**Finding the pressure that gives Ag (fcc) the wanted mean nearest-neighbour distance**

At which pressure does the mean nearest-neighbour distance of Ag (fcc) reach 2.83 Å, within 0.01 Å? To answer this I ran calculations with LDA in GPAW 26.7.0. Only the settings 0, 3, 6 and 9 GPa can be run, and no values in between.

A first run at 3 GPa gave a value of 2.81 Å.

With the result too low, I relied on the fact that pressure usually brings the atoms closer together. That points towards 0 GPa, which gave 2.83 Å. As this is within the tolerance, no further runs were needed. The search took two runs in total.